Target: a transverse speed of sound of 3.3 km/s, within 0.1 km/s, among 9 crystals of space group P3m1 that contain nitrogen. Each candidate is calculated with PBEsol in VASP, one after the other. Values of the volume per atom, known from earlier calculations, are available for every candidate:

| candidate | volume per atom (Å³) |
|---|---|
| Al2PN | 14.9 |
| Hf2TiCN2 | 11.0 |
| MgSiN2 | 10.9 |
| V2WCN2 | 9.1 |
| HfMoN | 13.4 |
| NbMoN | 12.8 |
| Ga3As2N | 18.8 |
| YGaInN3 | 12.1 |
| AlInB2N4 | 9.2 |

In crystals of space group P3m1 that contain nitrogen, the transverse speed of sound is mostly lower when the volume per atom is larger, as earlier results show. The search uses this trend to pick candidates. The first run, for NbMoN, yields a transverse speed of sound of 3.5 km/s. The result is too high, so the next candidate has a larger volume per atom: HfMoN, with 13.4 Å³. It gives 3.3 km/s. That is within the tolerance, which ends the search with this crystal.